The band gap of 8 crystals of space group I4/m is calculated one by one with HSE06 (VASP) until one reaches 2.6 eV within 0.1 eV. Crystal structures were relaxed with PBEsol before these calculations.

Table of candidates with mean atomic mass, known in advance:

| candidate | mean atomic mass (u) |
|---|---|
| Sr2HfSnO6 | 57 |
| HfTiPb2O6 | 74 |
| Sr2ZrSnO6 | 48 |
| Sr2TaGaO6 | 52 |
| Ba2HfPbO6 | 76 |
| Sr2TiSnO6 | 44 |
| La2ScAlO6 | 45 |
| LaTaPb2O6 | 83 |

For crystals of space group I4/m, earlier results give a trend: where the mean atomic mass is higher, the band gap is mostly smaller. The choice of candidates follows this.

1. Start with Sr2HfSnO6: 5.9 eV.
2. Too high, so the search moves to a higher mean atomic mass. LaTaPb2O6, with 83 u, gives 2.6 eV.

This crystal fits. No further candidates checked.